The aim here is to find the strain along [010] under uniaxial stress at which Al4SbAsP2 (Pmm2) has a transverse strain of 0.49 %, to within 0.05 %, using PBEsol in VASP. The calculations are limited to a fixed set of settings, namely -2, -1, +1 and +2 %.

Our first run is at -1 % and gives 0.26 %. It is well established that a crystal that is stretched in one direction usually shrinks across it. With the current value too low, the sensible next choice is -2 %, and it yields 0.52 %.

With the result inside the tolerance around the target of 0.49 %, the search is complete. Between the runs, an interpolation suggests that 0.49 % is reached exactly at about -1.88 %.